## Finding the biaxial strain in the (010) plane that gives LaAg2 (Imma) a desired volume per atom

This section seeks the biaxial strain in the (010) plane at which LaAg2 (Imma) attains a volume per atom of 24.80 Å³, to within 0.02 Å³, using r2SCAN as implemented in the unnamed code. Calculations are available only at 0, +1, +2 and +3 %, so the answer can be given only in terms of these settings.

A first calculation at 0 % gives a value of 24.35 Å³.

It is established that stretching a crystal usually gives it more volume. As the value found up to this point is too low, the search continued at +2 %, where the calculation gave 24.63 Å³.

The last two runs, joined by a straight line, suggest that the target lies at about +3.2 %. The next run therefore uses +3 %, the nearest setting available, and gives 24.81 Å³.

The target is met at +3 %, where the value comes to 24.81 Å³, and three runs were needed in all.